For SiO2 (C2/c), the strain along [010] under uniaxial stress is sought at which the minimum optical phonon frequency comes to 66.75 cm⁻¹ (within 0.70 cm⁻¹). Calculations with PBEsol in VASP 6.6.1 were used for this. Apart from -4.5, -3, -1.5 and 0 %, no settings are accessible to the runs.

A first calculation was made at 0 %, giving 62.74 cm⁻¹. -1.5 % was taken next, giving 66.38 cm⁻¹. This follows because the first run, made at an extreme setting, was too low, so only settings on one side were left. The target of 66.75 cm⁻¹ is thus met within tolerance, and the search stops here.